Finding a crystal with the wanted ionisation energy among films with (100) faces

We look for a crystal with an ionisation energy of 5.0 eV, give or take 0.1 eV, among 9 films with (100) faces. The ionisation energy is computed for one candidate after another, with WC in SIESTA. The crystal structures used here had been relaxed beforehand with r2SCAN.

For each candidate, the band gap from earlier calculations is as follows.

| candidate | crystal structure | film | band gap (eV) |
|---|---|---|---|
| In3As2P(100) | Imm2 | 6.4 Å | 0.6 |
| Cd6TeS5(100) | C2 | 12.6 Å | 1.4 |
| Sr2GaSbO6(100) | I4/m | 5.5 Å | 2.0 |
| Mg4ZnO5(100) | C2/m | 17.2 Å | 0.3 |
| Ga5As3P2(100) | Imm2 | 3.9 Å | 1.8 |
| GaIn4As5(100) | I-4 | 19.0 Å | 0.7 |
| CsAuBr3(100) | I4/mmm | 15.3 Å | 1.0 |
| MgCd2S3(100) | Pmn2_1 | 8.2 Å | 2.3 |
| AlIn2SbAs2(100) | Imm2 | 6.4 Å | 0.3 |

To pick the next candidate, it helps that in earlier results for films with (100) faces, those with a larger band gap mostly had a higher ionisation energy.

To start, we calculate MgCd2S3(100) and get 6.2 eV. The value lies above the target, and CsAuBr3(100), whose band gap of 1.0 eV is smaller, is tried next. The result is 6.3 eV. This time the rule of thumb did not hold: CsAuBr3(100) took us further from the target. So the band gap is not all that matters here. The search goes on. Being too high, this points towards a smaller band gap. The candidate Mg4ZnO5(100), with a band gap of 0.3 eV, gives 4.1 eV. The linear estimate from the last two results is a band gap of about 0.6 eV. We take In3As2P(100), at 0.6 eV the nearest one left, and get 5.0 eV. So this is the one, and no further candidates need checking.